We look among 8 crystals of space group Pm that contain platinum for one with a net spin moment per atom of 1.31 μB, within 0.05 μB. The net spin moment per atom is calculated with r2SCAN in VASP, one candidate after another. As a starting point, earlier calculations supply the volume per atom of each candidate, summarised below.

| candidate | volume per atom (Å³) |
|---|---|
| Al7Co4NiPt2 | 12.4 |
| Fe3CoNi6Pt2 | 11.8 |
| Fe3Co2Ni6Pt | 11.4 |
| Al7CoNi4Pt2 | 12.5 |
| FeNi2Pt | 12.3 |
| Al2Ni2Cu3Pt3 | 13.2 |
| V2NiPt5Si8 | 14.5 |
| CoPt2RuSi4 | 13.8 |

The search is guided by a trend seen in earlier results for crystals of space group Pm that contain platinum, namely that those with a larger volume per atom mostly have a smaller net spin moment per atom.

The search opens with Al7CoNi4Pt2, which gives 0.08 μB. Since the value is too low, we choose Fe3Co2Ni6Pt, which has a smaller volume per atom of 11.4 Å³. The calculation yields 1.41 μB. From a straight line through the two latest results, the target should be near a volume per atom of 11.5 Å³. The nearest candidate left is Fe3CoNi6Pt2, at 11.8 Å³, with a result of 1.31 μB. Since the result falls within the tolerance, the search ends with this crystal.